Our task is to find the share of In replaced by Sc for which the lattice parameter a of InN (rock salt) comes to 4.4680 Å, allowing a deviation of 0.0090 Å. The calculations are done with PET-OMAD-S in UPET 0.3.1. The available settings are 0, 25, 50, 75 and 100 %. Any answer therefore has to be one of these values.

To start, we try 25 %, which gives 4.6127 Å. This is too high, and a single run does not tell us which way to go. So we make a second run, at 75 %, which gives 4.5183 Å. We are closer but not there yet. Continuing in the same direction to 100 %, we find 4.4662 Å. The value is within the tolerance, which completes the search after three runs. An interpolation between the runs suggests that about 99.1 % would give exactly 4.4680 Å.